Locating a crystal with a given density among crystals of space group P4/mmm

Using PBEsol in GPAW 26.7.0, we calculate the density of 10 crystals of space group P4/mmm one at a time until one comes to 6.28 g/cm³, within 0.20 g/cm³.

The mean atomic mass is already known for every candidate and is listed below.

```json
[
  {"candidate": "La2AlRuO6", "mean atomic mass (u)": 50.2},
  {"candidate": "K2TaNbO6", "mean atomic mass (u)": 44.8},
  {"candidate": "NbInNi2", "mean atomic mass (u)": 81.3},
  {"candidate": "ZnSiAs2", "mean atomic mass (u)": 60.8},
  {"candidate": "LaMnAg2", "mean atomic mass (u)": 102.4},
  {"candidate": "Zn4Se3S", "mean atomic mass (u)": 66.3},
  {"candidate": "TiRu2Mo", "mean atomic mass (u)": 86.5},
  {"candidate": "TiRu2W", "mean atomic mass (u)": 108.5},
  {"candidate": "ZrHfSe4", "mean atomic mass (u)": 97.6},
  {"candidate": "Al4CoIr", "mean atomic mass (u)": 59.8}
]
```

For crystals of space group P4/mmm, previous results suggest that the density is mostly higher where the mean atomic mass is higher. The choice is guided by this.

We calculate K2TaNbO6 first and obtain 5.88 g/cm³.

That is too low, so next we take a crystal with a higher mean atomic mass: Al4CoIr, whose mean atomic mass is 59.8 u. It gives 6.28 g/cm³.

So this crystal is the answer, matching 6.28 g/cm³ closely enough.